# The biaxial strain in the (010) plane at which Sb4Te5Se (Cm) reaches a chosen volume per atom

This section determines the biaxial strain in the (010) plane for which Sb4Te5Se (Cm) attains a volume per atom of 30.438 Å³, to within 0.020 Å³, using SevenNet-0+D3(BJ) calculations in SevenNet 0.13.0. It should be kept in mind that the runs are restricted to the settings -1, -0.5, 0, +0.5 and +1 %.

Starting at +1 %, the calculation returns 30.710 Å³. So far the value is too high. Since stretching a crystal usually gives it more volume, the next setting should lie on the side that corrects this, and 0 % was chosen. It gave 30.527 Å³. The last two runs define a straight line that crosses the target at about -0.49 %. Of the available settings, -0.5 % is closest, and it yields 30.428 Å³. This result lies close enough to the target, so no further runs are needed.